For H7C11N (P2_1/c), we search for the pressure that gives a minimum direct gap of 2.061 eV, within 0.010 eV, using LDA as implemented in CP2K 2026.2. Before these calculations, the crystal structures are relaxed with HSE06+D3. We compute this quantity only at 0, 1, 2 and 4 GPa.

At 0 GPa, the calculation yields 2.189 eV. The search starts at one end of the range, where the value turns out too high. The remaining settings all lie on one side, and the run with 2 GPa returns 2.066 eV. With this value inside the tolerance around the target of 2.061 eV, the search concludes.